# Screening crystals that contain tungsten for a target mean nearest-neighbour distance

The target is a mean nearest-neighbour distance of 2.195 Å ± 0.030 Å. Among 11 crystals that contain tungsten, candidates are calculated one by one using PBE (SIESTA). Prior values of mean atomic mass for every candidate are given in the table below.

| candidate | structure | mean atomic mass (u) |
|---|---|---|
| TaW | Cmm2 | 182.39 |
| TaNbW2 | Pmmm | 160.38 |
| HfWTe8 | P422 | 138.31 |
| HfWN2 | P-6m2 | 97.59 |
| WSi2 | P6_222 | 80.00 |
| Ca2WN2 | C2/m | 58.40 |
| K2AgWF6 | Fm-3m | 48.39 |
| WMo6C7 | P-6m2 | 60.26 |
| Sr2CuWO6 | Fm-3m | 51.86 |
| W3MoN4 | P3m1 | 87.94 |
| LiLaW2O8 | I-4 | 53.46 |

For crystals that contain tungsten, a larger mean nearest-neighbour distance is mostly found together with a higher mean atomic mass, according to earlier results. Candidates are chosen accordingly.

1. Starting with W3MoN4, the mean nearest-neighbour distance is 2.004 Å.
2. The last value lies below the target. Moving to a higher mean atomic mass, HfWN2 (97.59 u) is calculated, and 2.201 Å is obtained.

This crystal meets the criterion. The search ends after two runs.